## Finding the biaxial strain in the (001) plane that gives Sr2CaF6 (Immm) a target band gap

The study seeks the biaxial strain in the (001) plane at which Sr2CaF6 (Immm) has a band gap of 7.02 eV, within 0.01 eV. We run PBE in FLEUR to find it. We take the crystal structures as relaxed with PBEsol and do not relax them again. Runs are available at 0, +1.2, +2.4 and +3.6 % and at no other setting.

The first run, at 0 %, gives 7.10 eV. With the first run at an end setting already too high, the search continues in the one direction left open. It tries +2.4 % and obtains 6.92 eV. A straight line through the last two runs reaches the target at about +1.1 %. The nearest available setting, +1.2 %, gives 7.02 eV. This falls inside the tolerance, and no further run is needed.